**Search among crystals of space group C2 for a given maximum zone-centre phonon frequency without LO shift**

Problem: which of 13 crystals of space group C2 has a maximum zone-centre phonon frequency without LO shift of 611.9 cm⁻¹, within 20.0 cm⁻¹? The maximum zone-centre phonon frequency without LO shift is calculated with PET-OMat-S in UPET 0.3.1, one candidate at a time.

The following table lists the mean atomic mass of the candidates, which is known beforehand.

```
candidate     mean atomic mass (u)
Zr2Ti2Pt3Si5                    84
V2Si3Ge                         43
MnCrP8                          35
YSc2B3N6                        25
V2MnCuSe7                       70
LuSbAs                         124
Ti2TaAl2W3                     110
Mg4Hg2Te4SeS                    93
Fe3RuN                          57
TiNbN2                          42
Co3RuN                          58
PdPt5Si3                       130
V2FeAuO7                        42
```

Earlier results for crystals of space group C2 show that those with a higher mean atomic mass mostly have a lower maximum zone-centre phonon frequency without LO shift. This guides the choice of the next candidate.

The first candidate is V2Si3Ge. Its maximum zone-centre phonon frequency without LO shift comes out at 437.4 cm⁻¹. The value is below the target. The next candidate, YSc2B3N6, has a lower mean atomic mass of 25 u and yields 1650.5 cm⁻¹. The value is above the target. The next candidate, TiNbN2, has a higher mean atomic mass of 42 u and yields 602.6 cm⁻¹. The tolerance is met, and the search ends with this crystal.